## The volume per atom of crystals that contain oxygen and a search for a chosen value

Suppose we want a crystal with a volume per atom of 15.281 Å³, give or take 0.200 Å³, among 9 crystals that contain oxygen. We calculate the volume per atom of the candidates one by one with MACE-MPA-0, using MACE.

For each candidate we already know the mean atomic mass, as the following table shows.

```
candidate   structure  mean atomic mass (u)
BaNaHfNbO6      F-43m                  52.8
Li2GaInO4       P-6m2                  32.8
ZrHfGe2O8         I-4                  45.2
Ba2HfPbO6      P4/mmm                  75.6
YNbPb2O6        Fm-3m                  69.2
Zr2SiGeO8        Imm2                  34.3
ScZn2SbO6       Fm-3m                  39.3
LaSc2BiO6       I-42m                  53.4
Pd4SeO3         I-42m                  69.1
```

Our choice was guided by earlier results for crystals that contain oxygen, which show that those with a higher mean atomic mass mostly also have a larger volume per atom.

The calculation for ScZn2SbO6, the first candidate, gives 12.602 Å³. The result is below the target. Following the rule of thumb, we turn to a higher mean atomic mass and try Pd4SeO3 (69.1 u), which gives 14.908 Å³. The last two results define a straight line, which meets the target at a mean atomic mass of about 73.9 u. Of the remaining candidates, Ba2HfPbO6 with 75.6 u is nearest to this, and it gives 15.594 Å³. A linear estimate from the last two results points to a mean atomic mass of roughly 72.6 u. Among the crystals not yet calculated, YNbPb2O6 is nearest at 69.2 u, and we obtain 15.160 Å³. This is the crystal we were looking for, so the search ends here after four runs.